Sought is the share of As replaced by P at which InAs (zinc blende) has a transverse speed of sound of 2.17 km/s, within 0.02 km/s. Calculations with PET-MAD-S 1.6 in UPET are used. Only 0, 25, 50, 75 and 100 % are supported as settings for new runs.

Starting at 75 %, the result is 2.39 km/s.

Too high. A second run at 50 % is needed to establish the direction and gives 2.27 km/s.

A linear estimate from the last two runs puts the target near 29 %. At 25 %, the closest setting available, 2.17 km/s is obtained.

This result lies within the tolerance of the target value, so no further runs were made.

All runs described above are listed below in the order in which they were made.

| share replaced (%) | transverse speed of sound (km/s) |
|---|---|
| 75 | 2.39 |
| 50 | 2.27 |
| 25 | 2.17 |